GeTe (R3m): determination of the biaxial strain in the (0001) plane required for a specified in-plane stress

The task is to find the biaxial strain in the (0001) plane at which the in-plane stress of GeTe (R3m) reaches 1.01 GPa, to within 0.20 GPa. Calculations with r2SCAN in GPAW are used to answer it. For this study, calculations are possible at -2, -1, +1 and +2 % and at no other setting.

Starting at -2 %, the value obtained is -1.96 GPa.

The result stands too low, and more stretching needs more tensile stress. On that basis +1 % is chosen next and gives 0.92 GPa.

This meets the target of 1.01 GPa within tolerance. The search is complete after two runs.